At which share of Ge replaced by Si does the lattice parameter a of ZnGeCl6 (single layer) reach 6.30 Å, within 0.01 Å? Calculations with MACE-MPA-0 in MACE answer this. Runs can be made at 0, 33.3, 66.7 and 100 % only.

The first run is made at 100 %. The result is 6.18 Å. A result that is too low at an extreme setting leaves settings on one side only. The search therefore continued with 66.7 %. This run gave 6.23 Å. By a linear estimate, the target lies at about 20 %. The run is made at 33.3 %, the nearest possible setting. It yields 6.27 Å. A straight line through the last two runs reaches the target at about 8 %. The nearest available setting is 0 %. It gives 6.31 Å. This is within the tolerance, and the search ended.